**The biaxial strain in the (0001) plane at which Zr4WC5 (R-3m) reaches a given volume per atom**

Target: a volume per atom of 12.4 Å³ for Zr4WC5 (R-3m), within 0.1 Å³. Variable: biaxial strain in the (0001) plane. Method: PET-OMAD-S in UPET. Runs can be made only at -1, 0, +1 and +2 %. Settings in between cannot be run.

A first calculation at -1 % yields 11.9 Å³. Because stretching a crystal usually gives it more volume and the current value is too low, the next setting to try is +1 %. This yields 12.2 Å³. From the last two runs, a straight line puts the target at about +2.3 %. At +2 % the value is 12.4 Å³. The result is close enough to the target 12.4 Å³. No further run is needed.